This study identifies, by calculation, the biaxial strain in the (001) plane required for the mean nearest-neighbour distance of Co4NiSi10 (I4/m) to equal 2.2978 Å within 0.0005 Å. All runs use PBEsol as implemented in VASP. The search is restricted to the discrete settings -2.25, -1.5, -0.75 and 0 %.

The search begins at -0.75 %, where the value is 2.2938 Å.

The present value is too low. Because stretching a crystal usually moves its atoms apart, the appropriate next setting is 0 %, and this yields 2.2976 Å. This value meets the target within the tolerance, and no further calculations are required.